Exercise: search 10 crystals of space group Pm-3m that contain tellurium for a density of 6.5 g/cm³. The tolerance is 0.1 g/cm³. We calculate one candidate at a time with PET-OMat-S in UPET 0.3.1. Each candidate's mean atomic mass is given below. These values are known before the search begins.

| candidate | mean atomic mass (u) |
|---|---|
| Cd4TeS3 | 84.2 |
| Sr4Te3S | 95.7 |
| Na3SbTe4 | 87.6 |
| Mg3ZnTe4 | 81.1 |
| Mg4TeSe3 | 57.7 |
| Ca4Te3S | 71.9 |
| Ba4Te3S | 120.5 |
| Al4TeS3 | 41.5 |
| Te | 127.6 |
| GeSn3Te4 | 117.4 |

Earlier results give us a guide for crystals of space group Pm-3m that contain tellurium. The mean atomic mass and the density mostly rise together in them. So a higher mean atomic mass points to a higher density.

1. A first calculation for Al4TeS3 yields a density of 3.5 g/cm³.
2. Too low. Next comes Te, with a higher mean atomic mass of 127.6 u. It yields 6.4 g/cm³.

The tolerance is met. We have found the crystal after two runs.